# Selection of a crystal with a target minimum direct gap from crystals of space group P-43m

This section describes a search among 11 crystals of space group P-43m for a minimum direct gap of 1.84 eV, with a tolerance of 0.07 eV. Calculations are performed with GLLB-SC in GPAW, one candidate at a time. These calculations were performed on structures that had already been relaxed at the PBEsol level. The candidates are listed below together with their mean atomic mass, which is known beforehand.

```
candidate	mean atomic mass (u)
VCu3Se4	69.68
Ti4PdPt3Ge4	97.80
GaIn3P4	67.26
Al3InP4	39.96
TaCu3Se4	85.93
Ti4PdPt3Si4	82.96
Zn3CdTe4	102.37
Rb4ZrSe4	83.22
Ti4PdPt3Sn4	113.16
GaAl3As4	56.29
Zr3HfSe8	90.33
```

Candidates are selected using a trend found in earlier results for crystals of space group P-43m: those with a higher mean atomic mass mostly have a smaller minimum direct gap. The calculation of Ti4PdPt3Si4 is carried out first and gives 1.45 eV. This result is below the target, so a crystal with a lower mean atomic mass is taken next: VCu3Se4, whose mean atomic mass is 69.68 u. It gives 1.80 eV. The target is thereby met within the tolerance, and this crystal is taken as the one looked for.